**Nb8CN7 (P-3m1): setting the mean nearest-neighbour distance by changing the shear strain between [1-100] and [0001]**

For Nb8CN7 (P-3m1), the shear strain between [1-100] and [0001] is changed until the mean nearest-neighbour distance is 2.1878 Å, within 0.0020 Å. All runs are done with PBE in CP2K. Only the values 0, +1.5, +3 and +4.5 % can be sampled in the calculations.

We start at 0 %. The result is 2.2093 Å.

Run one used the outermost setting, and the value came out too high. The remaining settings are all on one side. The search moved to +3 %. This run gave 2.1892 Å.

With 2.1892 Å at +3 %, the target of 2.1878 Å is met. In total, two runs were made.